Using LDA in CP2K 2026.2, we calculate the bulk modulus of 11 crystals that contain bromine one at a time until one comes to 16.6 GPa, within 0.8 GPa.

From earlier calculations, the mean nearest-neighbour distance of each candidate is already known, and the table below lists these values.

```
candidate                   mean nearest-neighbour distance (Å)
In2IBr (Amm2)                                            3.0623
In2BrClO2 (Pmm2)                                         2.2822
Ga2PBr (R3m)                                             2.4605
Zn2PBr (R3m)                                             2.3314
In3Br2Cl (P-6m2)                                         3.1406
GaSBr (Pmmn)                                             2.4288
La2GeBr2 (R-3m)                                          3.0313
RbKIBr (R3m)                                             3.3154
In2PBr (Pmn2_1)                                          2.6337
RbCdBr3 (cubic perovskite)                               2.9246
KTlBr2 (P-3m1)                                           3.2116
```

To choose the next candidate, we rely on a trend seen in earlier results for crystals that contain bromine: a larger mean nearest-neighbour distance mostly comes with a lower bulk modulus. Starting with Ga2PBr, we get 30.4 GPa. The result is above the target, so we pick a crystal with a larger mean nearest-neighbour distance. In3Br2Cl, at 3.1406 Å, gives 20.4 GPa. To bring the result down, we choose RbKIBr, whose mean nearest-neighbour distance is larger at 3.3154 Å. The calculation gives 16.9 GPa. So this is the crystal in question, and no further candidates need to be checked.